## Finding the pressure for a target lattice parameter a in Ni2Pt2Si3Ge (Pm)

The question is at which pressure the lattice parameter a of Ni2Pt2Si3Ge (Pm) reaches 5.915 Å, within 0.006 Å. Calculations with PET-MAD-S 1.6 in UPET 0.3.1 answer it. Runs can be carried out at 0, 2.5, 5, 7.5 and 10 GPa and at no other settings.

At 10 GPa, the first run gives 5.829 Å. At this point the value is too low. The relevant fact is that pressure usually shortens the lattice parameters. This points to 5 GPa as the next setting. The run gives 5.883 Å. By a linear estimate, the target lies at about 2.0 GPa. We take the nearest available setting, 2.5 GPa. The result is 5.914 Å. This is within the tolerance of the target. The search stops here.

All runs from this section appear in the table below. They are given in the order in which they were made.

```
pressure (GPa)  a (Å)
10              5.829
5               5.883
2.5             5.914
```